The target is an effective electron mass of 0.510 mₑ, with a tolerance of 0.020 mₑ, among 10 crystals of space group Amm2. Each candidate is calculated in turn with LDA in GPAW 26.7.0. Listed below is the band gap of the candidates, as found in earlier calculations.

```
candidate    band gap (eV)
BaCaHf2O6              3.6
YAuS2O8                1.5
Al4As3P                1.2
SrCaHf2O6              3.8
ZrSiO4                 4.8
Al4GaIn3As8            0.8
RbNa5S6                0.6
CsNa5S6                0.6
Sr2HfTiO6              2.6
SnPbO3                 1.5
```

Among crystals of space group Amm2, a larger band gap has mostly gone with a larger effective electron mass in earlier results, and the search uses this as a guide.

Starting with Sr2HfTiO6, the calculation gives 1.797 mₑ. Since the value is above the target, a candidate with a smaller band gap is chosen: RbNa5S6, at 0.6 eV. Its result is 0.340 mₑ. Drawing a straight line through the last two points, the target lies near a band gap of 0.8 eV. The closest candidate left is Al4GaIn3As8, at 0.8 eV, with a result of 0.063 mₑ. Contrary to the rule of thumb, Al4GaIn3As8 took the value further from the target. Clearly band gap does not decide everything, and the search continues. Since the value is below the target, a candidate with a larger band gap is chosen: YAuS2O8, at 1.5 eV. Its result is 0.512 mₑ. With this result, the search has found its crystal.